A search among crystals that contain molybdenum for a crystal with a given maximum zone-centre phonon frequency without LO shift

Among 11 crystals that contain molybdenum, we seek one whose maximum zone-centre phonon frequency without LO shift equals 674 cm⁻¹ within 20 cm⁻¹. The maximum zone-centre phonon frequency without LO shift is computed with r2SCAN in the unnamed plane-wave code, for a single candidate per run. We begin from values obtained in earlier calculations. The mean nearest-neighbour distance of each candidate is shown below.

| candidate | structure | mean nearest-neighbour distance (Å) |
|---|---|---|
| ZrMo2 | cubic Laves | 2.8384 |
| Al2MoO6 | P4_2/mnm | 1.8876 |
| Mo2BAs | P-6m2 | 2.3534 |
| WMo3 | Fm-3m | 2.7326 |
| IrMo3 | Pm-3n | 2.5566 |
| NiMo3 | Cu3Au type | 2.7231 |
| WMoSiB | P3m1 | 2.3325 |
| CaMoO4 | I4_1/a | 1.8876 |
| NiMo | Pmma | 2.5810 |
| Cu2Mo | P6/mmm | 2.4521 |
| Ti2Mo2CN | I-4m2 | 2.0183 |

For crystals that contain molybdenum, earlier results indicate that the maximum zone-centre phonon frequency without LO shift is mostly lower when the mean nearest-neighbour distance is larger. The next candidate is chosen with this in mind.

We begin with CaMoO4. Result: 895 cm⁻¹.

Too high. The next candidate should have a larger mean nearest-neighbour distance, so we take Ti2Mo2CN, whose mean nearest-neighbour distance is 2.0183 Å. Result: 739 cm⁻¹.

The value exceeds the target. A candidate with a larger mean nearest-neighbour distance is WMoSiB (2.3325 Å), and its result is 673 cm⁻¹.

This value matches the target of 674 cm⁻¹, so the crystal is the one sought, and we stop here.